**Target volume per atom of Cu4SiSnO8 (P2/m): search over biaxial strain in the (001) plane**

At which biaxial strain in the (001) plane does the volume per atom of Cu4SiSnO8 (P2/m) reach 10.51 Å³, within 0.04 Å³? Calculations with PBE in VASP answer this. The available settings are limited to -3, -1.5, 0, +1.5 and +3 %.

First run at +3 %: 11.10 Å³. So far the result is too high, and because stretching a crystal usually gives it more volume, the search moves to 0 %: 10.69 Å³. A straight line through the last two runs reaches the target at about -1.3 %. The nearest available setting, -1.5 %, gives 10.50 Å³. The result is within the tolerance, and the search stops.